### Matching a target transverse speed of sound among crystals of three elements

The aim is to find, among 8 crystals of three elements, one with a transverse speed of sound of 3.034 km/s, give or take 0.100 km/s. Candidates are calculated one by one with MACE-MPA-0 in MACE. Each candidate's mean atomic mass is already available. Here they are.

```
candidate         mean atomic mass (u)
W3Mo2Si10 (Fmmm)                  68.3
Ga2CoIr (P4/mmm)                  97.6
In3SbP2 (Imm2)                    88.0
TiTaAl2 (Cmmm)                    70.7
Ga2SiO5 (Pnma)                    30.9
CoWGe (P3_112)                   105.1
Ti2Si3C5 (R3m)                    24.0
ZnCd4Te5 (Imm2)                  115.3
```

For crystals of three elements, earlier data suggest the mean atomic mass and the transverse speed of sound mostly move in opposite directions: a higher mean atomic mass usually means a lower transverse speed of sound. This steers the search.

We start with In3SbP2. Its transverse speed of sound comes out at 2.118 km/s. Since the value falls short, we turn to W3Mo2Si10, with a lower mean atomic mass of 68.3 u. The result is 4.767 km/s. The last two results, taken on a straight line, suggest a mean atomic mass of roughly 81.2 u. Nearest to that among the rest is TiTaAl2 (70.7 u), giving 3.047 km/s. That is a match, which ends the search after three runs.